### Memo: which of the crystals of space group Cm meets the wanted band gap

The question is which of 15 crystals of space group Cm has a band gap of 1.66 eV, within 0.07 eV. I calculate the band gap with PBE in Quantum ESPRESSO 7.5, one candidate at a time. The crystal structures were relaxed beforehand with PBEsol. The mean atomic mass is already known for every candidate and is listed below.

| candidate | mean atomic mass (u) |
|---|---|
| Al6Sb2As3P | 55 |
| Ga3In3Sb2As4 | 91 |
| YGa5N6 | 43 |
| Al6Co2RhRu3 | 57 |
| GaAlN2 | 31 |
| Al6Sb3AsP2 | 55 |
| TaWMoSi6 | 70 |
| Al2InN3 | 35 |
| Nb3AsP2 | 69 |
| GaIn4Sb3As2 | 104 |
| Zr3Nb3CN5 | 53 |
| ScGa2In3As6 | 82 |
| Y2Sc2InN5 | 45 |
| Sc4AlIn3N8 | 41 |
| Ge2Bi2Te5 | 133 |

Earlier results for crystals of space group Cm show that those with a higher mean atomic mass mostly have a smaller band gap. This relation guides the choice among the candidates. The first candidate is Zr3Nb3CN5, with a band gap of 0.00 eV. Since the result is below the target, I picked a crystal with a lower mean atomic mass: GaAlN2, at 31 u. It gives 2.94 eV. A straight line through the last two points gives a target mean atomic mass of roughly 41 u. Among those left, Sc4AlIn3N8 is closest at 41 u, and its result is 1.04 eV. The straight line through the last two results meets the target near a mean atomic mass of 38 u, so I ran Al2InN3, whose mean atomic mass of 35 u is the closest left. It gives 1.68 eV. That is within tolerance of the target, so this is the crystal the search was for.